The electron affinity across films that contain oxygen: finding a match to a target

Among 11 films that contain oxygen, we look for one with an electron affinity of 5.136 eV, within 0.100 eV. Each candidate is calculated in turn, using r2SCAN in the unnamed code. The crystal structures had been relaxed beforehand with a different method, PBE. For reference, the table below lists the band gap of every candidate, taken from earlier calculations.

```
candidate           crystal structure                     film  band gap (eV)
VO2(001)                       rutile                    4.3 Å          0.242
RbLuSO(11-20)                     R3m                    5.5 Å          2.426
MgZn3CdCuO6(10-10)                  –  10 Å, Cu at the surface          0.970
LiNbO3(11-20)                     R3c                   10.4 Å          3.550
NaNbO3(10-11)                     R-3                   13.4 Å          4.257
MgGeO3(001)                      C2/m                   22.9 Å          1.971
BaAu2PbO4(010)                   C2/m                    7.6 Å          0.334
Na5La3Dy2O10(110)                   –   8 Å, Dy at the surface          1.360
MgZn3Cd2O6(100)                    C2                   10.1 Å          1.346
Ba2ZnMoO6(110)                  Fm-3m                    5.8 Å          2.409
Mg2ZnCdO4(010)                     Cm                    5.1 Å          2.201
```

The choice is guided by what earlier results show for films that contain oxygen, namely that a larger band gap mostly comes with a smaller electron affinity.

We start with Ba2ZnMoO6(110), whose electron affinity comes out as 3.101 eV. The value is below the target, so we turn to a crystal with a smaller band gap. For BaAu2PbO4(010), at 0.334 eV, the result is 4.673 eV. Too low. The next candidate, VO2(001), has a smaller band gap (0.242 eV) and gives 5.103 eV. This result is within the tolerance of the target value, so the search stops, having needed three runs.